### Target mean nearest-neighbour distance of BeBr2 (Ibam) reached through the strain along [001] under uniaxial stress

At which strain along [001] under uniaxial stress does the mean nearest-neighbour distance of BeBr2 (Ibam) come to 2.183 Å, within 0.001 Å? This is determined with PET-OMat-S+D3(BJ) in UPET. Calculations are available for -3.6, -2.4, -1.2 and 0 % only.

The first calculation, at -1.2 %, results in 2.186 Å. The result is too high, and stretching a crystal usually moves its atoms apart. The next setting is therefore -2.4 %, for which 2.183 Å is obtained. The target is thus met within the tolerance after two runs.